### A target effective electron mass among crystals of four elements

The aim is to find, among 11 crystals of four elements, a crystal whose effective electron mass comes to 2.501 mₑ within 0.090 mₑ. The effective electron mass of one candidate at a time is calculated with SCAN in VASP 6.6.1. The following table lists the candidates together with their minimum direct gap, which earlier calculations had already provided.

| candidate | structure | minimum direct gap (eV) |
|---|---|---|
| BaCaZr2O6 | Amm2 | 4.238 |
| La2YScO6 | P3m1 | 4.102 |
| AlGaIn2N4 | I-4 | 1.327 |
| Ba2ZrPbO6 | P4/mmm | 1.181 |
| SrAl2SnO6 | I-42m | 1.388 |
| KScZr2O6 | Pmm2 | 3.874 |
| LuScAl2S6 | P2_1/c | 1.477 |
| TiPbBi2O6 | Pmm2 | 1.771 |
| Y2AlInN4 | P-4m2 | 1.228 |
| AlAuAsCl | R3m | 1.198 |
| LuTa2AlO8 | P2 | 4.423 |

Among crystals of four elements, earlier results indicate that a larger minimum direct gap mostly goes with a larger effective electron mass, so the search was steered by the minimum direct gap of each candidate.

A first calculation, for LuScAl2S6, returns 1.317 mₑ. That result is too low, so the next candidate is a crystal with a larger minimum direct gap: KScZr2O6, whose minimum direct gap is 3.874 eV. It gives 2.587 mₑ. With this the search ended, since this crystal meets the target of 2.501 mₑ, after two runs in total.